**Finding the strain along [111] under uniaxial stress that gives Mg2CdAg (Heusler) a chosen uniaxial stress**

For Mg2CdAg (Heusler), we look for the strain along [111] under uniaxial stress at which the uniaxial stress equals −3.3 GPa within 0.3 GPa. Each run uses LDA in SIESTA. We can run the calculation only at -2, -1, +1 and +2 %.

The search opens with a run at −1 %. It yields −1.6 GPa. The value so far is too high. Since more stretching needs more tensile stress, the next run moves to −2 %, which gives −3.3 GPa. The result is close enough to the target of −3.3 GPa, so no further run is needed.